Searching among crystals of space group Immm for a given formation energy

Calculations with PET-OMat-S, carried out in UPET 0.3.1 for one candidate after another, are used to find which of 12 crystals of space group Immm has a formation energy of -0.50 eV/atom within 0.07 eV/atom.

Values of the mean nearest-neighbour distance, known from earlier calculations, are available for all candidates and are gathered below.

```
candidate   mean nearest-neighbour distance (Å)
PtRu3                                    2.5827
Ni3Ru2Si10                               2.3685
Sc2AlN3                                  2.1396
Co2Cu3                                   2.4359
Cu3BrCl2                                 2.5303
Hf4TiSi5                                 2.6328
TiW3Si8                                  2.6221
Zr2NbN3                                  2.2575
Co2NiSi6                                 2.3150
TiNb2C3                                  2.2090
Zr2Ti2VN5                                2.1641
Zr2NbCN2                                 2.2624
```

Among crystals of space group Immm, a larger mean nearest-neighbour distance has mostly gone together with a higher formation energy in earlier results, and the search makes use of this. The search starts with Zr2NbN3. Its formation energy is -1.53 eV/atom. This is too low, so a crystal with a larger mean nearest-neighbour distance comes next: Cu3BrCl2, with 2.5303 Å. It gives -0.29 eV/atom. A straight line through the last two results puts the target at a mean nearest-neighbour distance of about 2.4841 Å. Of the crystals left, Co2Cu3 comes nearest, at 2.4359 Å, and gives 0.16 eV/atom. Contrary to the rule of thumb, Co2Cu3 lies further from the target than the previous candidate. The mean nearest-neighbour distance alone does not decide the outcome, and the search goes on. Since the value exceeds the target, the search moves to Co2NiSi6, whose mean nearest-neighbour distance of 2.3150 Å is smaller. Its result is -0.44 eV/atom. That matches the target of -0.50 eV/atom within the tolerance, so this is the crystal that was looked for.